We searched 13 crystals of space group I-42m for a crystal whose minimum direct gap equals 4.4 eV to within 0.1 eV, calculating one candidate at a time with r2SCAN in GPAW 26.7.0.

Values of the formation energy from earlier calculations are given for all candidates in the table that follows.

```
candidate   formation energy (eV/atom)
Na2SrGeS4                        -1.36
Cu2AgPSe4                        -0.19
LaLuAl2O6                        -3.53
Ga4Sb3As                         -0.28
Na3TaO8                          -1.49
AlCd2AgTe4                       -0.50
Ag2HgSiTe4                       -0.15
VAg3O4                           -1.20
SrTiAl2O6                        -3.04
InCd2AgSe4                       -0.64
SrZrAl2O6                        -3.28
SrHfAl2O6                        -3.26
Li2HgSiTe4                       -0.55
```

Candidates were selected using the trend found earlier for crystals of space group I-42m: a higher formation energy mostly came with a smaller minimum direct gap. Starting with SrZrAl2O6, we obtained 3.3 eV. As the last result was too low, the search moved to a lower formation energy and took LaLuAl2O6 (-3.53 eV/atom), giving 4.4 eV. This value agreed with the target of 4.4 eV within the tolerance, and the crystal was taken as the one sought.